At which biaxial strain in the (0001) plane does the density of Cu4Pt (R-3m) reach 11.77 g/cm³, within 0.01 g/cm³? r2SCAN calculations in VASP 6.6.1 answer this. The entries for this crystal cover 0, +0.5, +1 and +1.5 % and no other settings.

First run: +0.5 %, giving 11.83 g/cm³. The last result is too high. As stretching a crystal usually lowers its density, the next candidate is +1 %, whose run gives 11.77 g/cm³. The result lies within the tolerance, and the search stops here.